This entry tracks a search over strain along [010] under uniaxial stress for Al2Ru (Fddd). The target is a density of 6.33 g/cm³ within 0.01 g/cm³, and each run uses HSE06 in the unnamed plane-wave code. Only -1.5, -0.75, 0, +0.75 and +1.5 % are available as settings for the runs.

A first run is made at 0 % and gives 6.30 g/cm³. Because stretching a crystal usually lowers its density, a value that is too low means stepping toward -1.5 %. Result: 6.36 g/cm³.

The target should fall at about -0.75 %, going by a straight line through the last two runs. -0.75 % is the nearest available choice and gives 6.33 g/cm³. That is within tolerance, so the search stops here.